### Finding the biaxial strain in the (001) plane for a target minimum direct gap in Nb2MoO8 (Cmm2)

The question is at which biaxial strain in the (001) plane the minimum direct gap of Nb2MoO8 (Cmm2) reaches 1.352 eV, within 0.009 eV. Calculations with WC in SIESTA 5.4.2 answer it. The only settings that can be computed are 0, +1, +2 and +3 %.

We begin with a run at 0 %. This gives 1.546 eV. With the starting setting at the edge of what is available and its result above the target, the search can only proceed in one direction. It moves to +2 %, where the calculation returns 1.413 eV. A straight line through the last two runs reaches the target at about +2.9 %. The nearest available setting is +3 %. It gives 1.356 eV. This value is close enough to 1.352 eV. The search ends after three runs.